Which share of Te replaced by Se gives In2TeS4 (I4/m) a density of 4.078 g/cm³, within 0.006 g/cm³? Calculations with PET-OMat-S in UPET 0.3.1 settle this. Only 0, 33.3, 66.7 and 100 % are available as settings for the runs.

Starting at 33.3 %, we obtain 4.024 g/cm³. This is too low, and one run does not show which way to go, so we try 100 % next. It gives 3.949 g/cm³. We move away from the target, so the next run goes the other way, to 0 %, and yields 4.079 g/cm³. That is close enough to the target of 4.078 g/cm³, and the search ends. To hit 4.078 g/cm³ exactly, interpolation between the runs points to about 0.6 %.